# Finding the biaxial strain in the (001) plane that gives ZnSnP2 (I-42d) a target strain normal to the plane

For ZnSnP2 (I-42d), the biaxial strain in the (001) plane is changed until the strain normal to the plane comes to 0.9 %, within 0.2 %. Method: PET-MAD-S 1.6. Program: UPET 0.3.1. Runs are available only at -2, -1, +1 and +2 %.

First run: -2 %, giving 2.0 %. The value is too high, and a crystal that is stretched in a plane usually gets thinner across it. So +1 % comes next. It gives -0.9 %.

A straight line through the two latest runs meets the target at about -0.9 %. At -1 %, the nearest setting, the run gives 1.0 %. This meets the target of 0.9 %. No further runs.

The table below gives every run described above, in order.

```
strain (%)  normal strain (%)
-2                        2.0
1                        -0.9
-1                        1.0
```